The search covers 10 crystals of space group P-31m. Formation energy is calculated successively with r2SCAN+rVV10 in VASP until a value within 0.03 eV/atom of -0.30 eV/atom is found. For each candidate, the volume per atom from earlier calculations is listed below.

| candidate | volume per atom (Å³) |
|---|---|
| AlGeTe3 | 29.9 |
| TiV2S6 | 18.1 |
| TlGeTe3 | 32.1 |
| InSiTe3 | 31.4 |
| InGeTe3 | 32.0 |
| GaGeTe3 | 30.0 |
| GeSn2Se6 | 25.3 |
| TiMo2S6 | 18.1 |
| TiPt2S6 | 19.7 |
| AlPbTe3 | 31.6 |

Among crystals of space group P-31m, a larger volume per atom has mostly gone with a higher formation energy in earlier results, and the search uses this. First calculated: InGeTe3, with a formation energy of -0.26 eV/atom. Above target. A candidate with a smaller volume per atom is taken: InSiTe3, volume per atom = 31.4 Å³, giving -0.29 eV/atom. This crystal is the one that was looked for.